# Which strain along [110] under uniaxial stress brings the transverse strain of BaCaTi2O6 (P4/mmm) to a set value?

The task is to find the strain along [110] under uniaxial stress at which BaCaTi2O6 (P4/mmm) has a transverse strain of -0.44 %, within 0.05 %. Calculations with CHGNet 0.3.0 in the chgnet package provide the answer. For this task, you pick your runs from -1.6, -0.8, +0.8 and +1.6 % and from nothing else.

The search begins at -0.8 %, which gives 0.23 %. The current value is too high. From physics we know that a crystal that is stretched in one direction usually shrinks across it, so +1.6 % is the sensible next choice. It yields -0.44 %. That meets the target within the tolerance. The search ends here, after two runs.